Adjustment of the density of Ga4InAs5 (R3m) by variation of the pressure

The question is at which pressure the density of Ga4InAs5 (R3m) reaches 5.8 g/cm³, within 0.1 g/cm³. It is answered by GFN1-xTB calculations in tblite. The runs are restricted to 0, 2, 4 and 8 GPa.

First, 0 GPa is tried. This gives 5.3 g/cm³. Because pressure raises the density, a value that is too low indicates on which side the next setting should lie. The setting 4 GPa was taken and yielded 5.6 g/cm³. A straight line through the last two runs reaches the target at about 6.7 GPa. The nearest available setting, 8 GPa, gives 5.8 g/cm³. The target of 5.8 g/cm³ is reached within the tolerance. No further settings were tried.